### Finding the biaxial strain in the (001) plane that gives SiO2 (C222_1) a chosen band gap

Using PBE in ABINIT 10.8.3, we look for the biaxial strain in the (001) plane that brings the band gap of SiO2 (C222_1) to 5.530 eV, within 0.008 eV. Any answer must be taken from the settings that can actually be run, which are -2, -1, 0, +1 and +2 %.

The search begins with a run at 0 %, giving 5.568 eV. The value is too high, but one run alone does not tell us which way to move. A second run at +1 % gives 5.547 eV. A linear estimate from the last two runs gives about +1.8 %. The nearest setting we can use is +2 %, and it yields 5.509 eV. The search ends without a match. +1 % and +2 % are adjacent settings whose results bracket 5.530 eV, yet both fall outside the tolerance. +1 % comes closest, giving 5.547 eV. Interpolating linearly between them puts the target at roughly +1.4 %.